Task: pick out, from 12 crystals that contain germanium, one with a minimum direct gap of 3.4 eV (within 0.1 eV). The minimum direct gap comes from revTPSS runs in VASP 6.6.1, one crystal per run. The table shows the volume per atom for every candidate, taken from earlier calculations.

```
candidate           volume per atom (Å³)
Mg2GeO4 (spinel)                   10.14
SiGeSn2O8 (Imm2)                   10.56
TiSi3Ge4 (P-43m)                   22.57
Ge3N4 (P6_3/m)                     12.84
Si3Ge (P3m1)                       20.77
TiGe2SnO6 (P4/mmm)                 12.32
MgGeN2 (P2_1/c)                    12.33
Zr2SiGeO8 (Imm2)                   10.90
SiGe (zinc blende)                 21.54
HfGeO4 (R-3m)                      10.03
Si5Ge (P3m1)                       20.56
GeSnTeS (R3m)                      25.69
```

Earlier work on crystals that contain germanium helps here. In those crystals, the minimum direct gap mostly falls as the volume per atom rises. So we pick candidates accordingly.

We begin with TiGe2SnO6. It gives 1.9 eV. That is too low. So we pick a crystal with a smaller volume per atom: Mg2GeO4, whose volume per atom is 10.14 Å³. It gives 3.3 eV. That is the crystal we wanted. It took two runs.